At which pressure does the Fermi velocity of Ni (fcc) come to 2.896 ×10⁵ m/s, within 0.006 ×10⁵ m/s? We answer this with PBEsol calculations in VASP 6.6.1. The search is limited to the settings 0, 3, 6 and 12 GPa.

We start at 0 GPa. The result is 2.845 ×10⁵ m/s. An extreme setting was tried first. The value there is too low. Only one direction is left open. Setting 3 GPa is run next. It yields 2.878 ×10⁵ m/s. Draw a straight line through the last two points. It meets the target near 4.6 GPa. At 6 GPa, the closest setting, we get 2.910 ×10⁵ m/s. No available setting meets the target of 2.896 ×10⁵ m/s. It falls between the results for 3 GPa and 6 GPa. These two settings are neighbours. Neither is close enough. The nearer one is 6 GPa at 2.910 ×10⁵ m/s. Linear interpolation puts the target near 4.7 GPa.